At which biaxial strain in its plane does the mean nearest-neighbour distance of Ga2SeS (single layer) come to 2.4391 Å, within 0.0030 Å? Calculations with PBEsol in GPAW are used to answer this. Only the settings 0, +1.5, +3 and +4.5 % were available for the runs.

A first run is made at 0 % and gives 2.4072 Å. The value so far is too low. Since stretching a crystal usually moves its atoms apart, the next setting is +3 %, which gives 2.4315 Å. Linear estimation from the last two runs gives about +3.9 %. At +4.5 %, the closest setting available, the result is 2.4442 Å. The search ends without a match. Settings +3 % and +4.5 % are neighbours and their results bracket 2.4391 Å, yet both fall outside the tolerance. Of the two, +4.5 % comes closest at 2.4442 Å. Linear interpolation puts the target at about +3.9 %.